## Search over pressure for a target lattice parameter b in AlGaAsP (Pmc2_1)

Calculations with GFN1-xTB in tblite 0.8.0 were run to find the pressure that brought the lattice parameter b of AlGaAsP (Pmc2_1) to 6.792 Å within 0.003 Å. Runs were restricted to 0, 0.5, 1, 1.5 and 2 GPa.

The search started at 0 GPa, which gave 6.843 Å. It was known that pressure usually shortens the lattice parameters. As the current value was too high, the search moved to 0.5 GPa, which gave 6.825 Å. A straight line through the last two runs reached the target at about 1.42 GPa. The nearest available setting was 1.5 GPa, which gave 6.791 Å. The result met the target of 6.792 Å within the tolerance, so no further runs were made.